### Volume per atom of KZnF3 (cubic perovskite) as a function of biaxial strain in the (001) plane

At which biaxial strain in the (001) plane does KZnF3 (cubic perovskite) attain a volume per atom of 13.32 Å³, to within 0.02 Å³? This was determined from r2SCAN calculations performed with VASP 6.6.1. Calculations are available only at the following settings: -0.5, 0, +0.5 and +1 %.

An initial calculation at 0 % yields 13.29 Å³.

Because stretching a crystal usually gives it more volume, a value that is too low indicates on which side the target lies. The next run was therefore made at +0.5 % and yielded 13.37 Å³. Neither 0 % nor +0.5 %, although adjacent and bracketing the target of 13.32 Å³, yields a result within the tolerance. The closest is obtained with 0 %, at 13.29 Å³. A linear estimate between the two results gives about +0.19 % for the point at which the target would be met.